## Matching a required ionisation energy within sheets that contain molybdenum

The task is to find, among 14 sheets that contain molybdenum, one whose ionisation energy equals 4.127 eV within 0.060 eV. Each candidate is calculated in turn with the unnamed code at the PBE+D3(BJ) level. The table below lists the candidates together with their mean nearest-neighbour distance, as obtained in earlier calculations.

```
candidate,form,mean nearest-neighbour distance (Å)
MoSe2,4 layers,2.527
WMo2S6,single layer,2.405
WMoSe4,3 layers,2.530
WMoS4,3 layers,2.403
WMoO4,3 layers,2.030
NbReMoS6,single layer,2.402
CdMoTeO6,2 layers,1.874
WMoTe4,single layer,2.740
Re2WMo2S10,single layer,2.383
W4MoS10,single layer,2.408
WMoSe2S2,3 layers,2.445
MoS2,2 layers,2.401
W2MoS6,single layer,2.406
MoTeSe,4 layers,2.597
```

Earlier results for sheets that contain molybdenum show that a larger mean nearest-neighbour distance mostly goes with a lower ionisation energy. This is used to guide the choice of candidates. Starting with Re2WMo2S10, the result is 4.653 eV. As the value lies above the target, MoSe2 is selected, having a larger mean nearest-neighbour distance of 2.527 Å. It gives 4.929 eV. The result for MoSe2 moved away from the target, contrary to the rule of thumb, so the mean nearest-neighbour distance is evidently not the only factor. The search is continued. Since the result is too high, a larger mean nearest-neighbour distance is required. The candidate MoTeSe (2.597 Å) gives 4.096 eV. The search is ended here, since this crystal is the one sought. It was found after three runs.